## Search among films that contain oxygen for a target electron affinity

One candidate at a time, the electron affinity of 12 films that contain oxygen is calculated with PBEsol in VASP until one comes to 4.5 eV, within 0.2 eV. Geometries were taken from a prior relaxation with PBE.

Earlier calculations give the band gap of each candidate:

| candidate | crystal structure | film | band gap (eV) |
|---|---|---|---|
| Ge2N2O(010) | Cmc2_1 | 11.7 Å | 1.61 |
| HfSnO4(010) | Cmmm | 13.8 Å | 1.63 |
| Sr2MgB2O6(100) | C2/m | 4.0 Å | 2.67 |
| YBiO3(11-20) | P3m1 | 7.5 Å | 2.65 |
| NaAlO2(010) | Pna2_1 | 10.6 Å | 2.96 |
| SnSiO4(110) | I4_1/amd | 4.6 Å | 1.70 |
| ZnO(10-10) | wurtzite | 5.7 Å | 1.27 |
| GeSnO4(010) | Cmmm | 10.0 Å | 0.81 |
| Mg2ZnO3(001) | Immm | 9.1 Å | 1.30 |
| CeO2(001) | I4_1/amd | 5.9 Å | 1.31 |
| ScAlO3(001) | C2/m | 19.2 Å | 3.82 |
| NbNO(110) | I4_1md | 5.6 Å | 1.89 |

In earlier results for films that contain oxygen, the electron affinity is mostly smaller when the band gap is larger. This is used to choose the next candidate.

For SnSiO4(110), the first candidate, the electron affinity comes out as 6.2 eV. The value is above the target, so YBiO3(11-20) comes next. Its band gap, 2.65 eV, is larger, and its result is 1.8 eV. Joining the last two results by a straight line, the target corresponds to a band gap near 2.07 eV. Next is NbNO(110), at 1.89 eV, giving 4.5 eV. This is the crystal sought, and the search ends.